We want to find, among 11 crystals of three elements, one whose maximum zone-centre phonon frequency without LO shift is 209.75 cm⁻¹ to within 8.00 cm⁻¹. Each candidate is calculated in turn with GFN1-xTB in tblite 0.8.0. Each candidate's mean atomic mass is known in advance, as shown in the following table.

| candidate | mean atomic mass (u) |
|---|---|
| Si7Ge2Sn7 (P3m1) | 73.30 |
| NbMoS4 (P2/m) | 52.85 |
| Al3In2P5 (R3m) | 46.55 |
| Ti3CN2 (P-3m1) | 30.60 |
| In3AsP2 (Cm) | 80.22 |
| Si4GeSn3 (P2) | 67.64 |
| Mo6SbSe8 (R-3) | 88.62 |
| GaW4Se8 (F-43m) | 110.53 |
| In7As6P (R3) | 91.73 |
| Ga5SbAs4 (R3m) | 77.01 |
| Ge6SnPb (P3m1) | 95.21 |

Among crystals of three elements, a higher mean atomic mass has mostly gone together with a lower maximum zone-centre phonon frequency without LO shift in earlier results. We use this to choose the next candidate.

The search begins with NbMoS4, at 370.70 cm⁻¹. Because the result is too high, we choose Ge6SnPb next, whose mean atomic mass of 95.21 u is higher. Its value is 213.65 cm⁻¹. This crystal therefore fulfils the search, which ends after two runs.